Which of 10 crystals of space group Ama2 has an effective hole mass of 0.63 mₑ, within 0.02 mₑ? I calculated the effective hole mass with r2SCAN in VASP 6.6.1, one candidate at a time. I start from the band gaps obtained in earlier calculations, which the table below gives for each candidate.

```
candidate   band gap (eV)
ZnIn2S4               1.8
Zn2AlCuTe4            1.1
Cu2HgSiTe4            0.3
Ag2GePbO4             1.7
CdCu2SiTe4            0.5
Zn2GaAgS4             0.8
Ga4TeSeS2             0.4
Ga2HgS4               1.1
MgAg2SnS4             0.8
In2CdS4               1.5
```

Among crystals of space group Ama2, earlier results show that those with a larger band gap mostly have a larger effective hole mass. I used this to guide the choice.

I started with Zn2GaAgS4, which gives 0.53 mₑ. That is too low, so I turned next to a crystal with a larger band gap: Zn2AlCuTe4, whose band gap is 1.1 eV. It gives 0.27 mₑ. The result for Zn2AlCuTe4 moved away from the target, against the rule of thumb, so the band gap is not all that counts. I continue the search. Since the result is too low, the next candidate has a larger band gap. I chose In2CdS4 (1.5 eV), which gives 0.62 mₑ. This crystal meets the target of 0.63 mₑ, and I ended the search here.